We want the pressure at which the band gap of AlBN2 (Pmmn) comes to 3.27 eV, give or take 0.01 eV, and we are finding it with LDA in PySCF. For the geometry, we relied on structures relaxed earlier with rev-vdW-DF2. For now, the set of settings we can run is limited to 0, 2, 4 and 6 GPa.

Starting from 0 GPa, we get 3.32 eV. A value that is too high from the very end of the range narrows things down to one side. Our next run therefore used 4 GPa, and it returned 3.24 eV.

Drawing a straight line through the last two results puts the target near 2.5 GPa. We ran the closest available setting, 2 GPa, and got 3.27 eV. This meets the target: 2 GPa gives 3.27 eV, after three runs.